### Selecting one of the crystals of space group P3m1 by its shear modulus

The shear modulus is to be calculated with PET-MAD-S 1.6 in UPET 0.3.1, one crystal at a time, until one of 12 crystals of space group P3m1 is found with a value of 60.16 GPa, within 3.00 GPa.

The mean nearest-neighbour distance of each candidate is known from earlier calculations and is listed in the table below.

\begin{tabular}{lr}
\hline
candidate & mean nearest-neighbour distance (Å) \\
\hline
SiSnPb & 2.70 \\
Al2GaInSb4 & 2.69 \\
AlGa2As3 & 2.45 \\
Al2CuRh & 2.49 \\
Hg4TeSe2S & 2.66 \\
Zr2HfCN2 & 2.28 \\
AlWCN & 1.95 \\
Si2Ge3Sn & 2.43 \\
SiSn2Pb5 & 2.82 \\
GaBSbP & 2.15 \\
Ta2GeSnC2 & 2.18 \\
Ga5GePb2 & 2.63 \\
\hline
\end{tabular}

Earlier results for crystals of space group P3m1 show that those with a larger mean nearest-neighbour distance mostly have a lower shear modulus. This guides the choice of the next candidate. The first run is for AlWCN and gives 90.40 GPa. The value is too high, so the search turns to a larger mean nearest-neighbour distance: GaBSbP, at 2.15 Å, gives 60.18 GPa. That is within the tolerance, so this is the crystal the search was meant to find.